### Sc2Ge2O7 (C2/m): finding the right pressure for a target mean nearest-neighbour distance

What pressure puts the mean nearest-neighbour distance of Sc2Ge2O7 (C2/m) at 1.789 Å? Within 0.001 Å is good enough. We try settings one by one with PBEsol in VASP. The choices are 0, 3, 6 and 9 GPa. Those are the only settings we can run.

The first run is at 0 GPa, and it gives 1.810 Å. Right now we are too high. Here is the physics: pressure usually brings the atoms closer together. That points to 6 GPa. The result is 1.795 Å.

A linear estimate from the last two runs says about 8.4 GPa. Closest available is 9 GPa. It gives 1.789 Å. That is within the tolerance. We stop here.